### Which of the crystals of the ReO3 type has the lattice parameter a we want

Here's the question. We have 10 crystals of the ReO3 type. Which one has a lattice parameter a of 4.98 Å, within 0.08 Å? We calculate the lattice parameter a with PBE in VASP 6.6.1, one candidate at a time.

We don't have to calculate the mean atomic mass. It's already known for every candidate:

| candidate | mean atomic mass (u) |
|---|---|
| In3As | 104.85 |
| FeSi3 | 35.02 |
| Ga3B | 54.99 |
| TeSe3 | 91.13 |
| TiBr3 | 71.89 |
| AsH3 | 19.49 |
| Ti3H | 36.15 |
| La3Hf | 148.81 |
| TiC3 | 20.98 |
| Cs3N | 103.18 |

Here is a useful trend. Among crystals of the ReO3 type, when the mean atomic mass is higher, the lattice parameter a is mostly larger too. Earlier results show this. We follow it.

Start with TiC3. It comes out at 4.05 Å. Below target. Next is TiBr3, whose mean atomic mass is higher, at 71.89 u. We get 5.13 Å. A linear estimate from the last two results says: mean atomic mass near 64.82 u. The nearest candidate left is Ga3B, with 54.99 u. Result: 4.32 Å. Here is where the search stands after three runs. Going by the results and the rule that guided us, the crystal we want should have a mean atomic mass between 54.99 u and 71.89 u. No candidate left to try sits in that window. The closest result was for TiBr3, with 5.13 Å.